### On the biaxial strain in the (0001) plane at which AgInTe2 (P3m1) attains a prescribed density

For AgInTe2 (P3m1), the aim is a density of 5.87 g/cm³, within 0.01 g/cm³, and the quantity to be varied is the biaxial strain in the (0001) plane. The calculations were carried out at the PBEsol level in CP2K. Calculations are, however, available only at -1.6, -0.8, 0, +0.8 and +1.6 %, so the answer must be drawn from these settings alone.

The calculation at 0 % returns 5.82 g/cm³. -1.6 % is the setting taken next. The reasoning is straightforward: the value is at present too low, and stretching a crystal usually lowers its density. At -1.6 % the calculation gives 5.93 g/cm³. A straight line through the last two runs reaches the target at about -0.73 %. The nearest available setting is -0.8 %, which gives 5.87 g/cm³. This falls within the tolerance, and the search concludes after three runs.